This memo records a search for the pressure at which CdSe (wurtzite) has a density of 5.704 g/cm³, within 0.008 g/cm³, using AM05 in Quantum ESPRESSO 7.5. Calculations can be carried out for 0, 0.5, 1 and 1.5 GPa only, and at no other setting.

Run 1 at 1.5 GPa: 5.757 g/cm³. Pressure raises the density. With the value too high, this points to 1 GPa as the next setting. Result: 5.706 g/cm³. This is within tolerance of the target, and the search ends.